## Finding the share of Cd replaced by Hg that gives ZnCd5Te3Se3 (Cm) the wanted density

Using PBEsol in VASP, we look for the share of Cd replaced by Hg at which ZnCd5Te3Se3 (Cm) has a density of 7.3 g/cm³, give or take 0.1 g/cm³. We can only run the calculation at 0, 20, 60, 80 and 100 %.

We start at 100 %, which gives 7.6 g/cm³.

A first run at the outermost setting gave a value that was too high. The only way to go from there is toward the other end, so we tried 60 % next and got 6.9 g/cm³.

The linear estimate from the last two runs is about 83 %. The nearest setting we can use is 80 %, and it gives 7.3 g/cm³.

That is inside the tolerance for a target of 7.3 g/cm³, so we stop after three runs.